This entry records a search over biaxial strain in the (010) plane for Cd5Hg3Te8 (Pm). The target is an in-plane stress of -1.3 GPa, within 0.2 GPa, and each run is a PET-OMAD-S calculation in UPET 0.3.1. The available runs cover -3, -1.5, +1.5 and +3 % and nothing in between.

My first calculation is at -1.5 %. It gives -0.8 GPa.
At this point the value was too high, and it is known that more stretching needs more tensile stress. Following that, I tried -3 %, which gave -1.4 GPa.
That is close enough, so no further runs were needed.